Tuning the density of Ti2N (I4_1/amd) by pressure

This section describes a search for the pressure that brings the density of Ti2N (I4_1/amd) to 4.998 g/cm³, with a tolerance of 0.010 g/cm³. All runs use GFN1-xTB in tblite. Runs are restricted to the settings 0, 2.5, 5 and 7.5 GPa.

A first calculation at 0 GPa yields 4.964 g/cm³.
The value obtained so far is too low. Since pressure raises the density, the next run is made with 5 GPa, which gives 5.087 g/cm³.
A linear estimate places the target at about 1.4 GPa. Since 2.5 GPa is the nearest setting available, the next run is made there, with a result of 5.027 g/cm³.
No setting meets the tolerance. The target of 4.998 g/cm³ lies between the results for the neighbouring settings 0 GPa and 2.5 GPa, but neither result is close enough. The closest is 2.5 GPa, with 5.027 g/cm³. A straight line between the two results reaches the target at about 1.3 GPa.